At which pressure does the lattice parameter c of TiMo (Cmmm) come to 4.228 Å, within 0.005 Å? Runs with PBE in GPAW 26.7.0 were made to find out. Only the settings 0, 4, 8, 12 and 16 GPa were available for the runs.

The run at 0 GPa came first and gave 4.309 Å.

The value so far was too high. Since pressure usually shortens the lattice parameters, the next run used 4 GPa, which gave 4.279 Å.

A linear estimate from the last two runs put the target at about 10.8 GPa. The run was made at 12 GPa, the nearest available, and gave 4.225 Å.

The value lay within the tolerance, which ended the search.

The table below records every run in the order in which it was carried out.

```json
[
  {"pressure (GPa)": 0, "c (Å)": 4.309},
  {"pressure (GPa)": 4, "c (Å)": 4.279},
  {"pressure (GPa)": 12, "c (Å)": 4.225}
]
```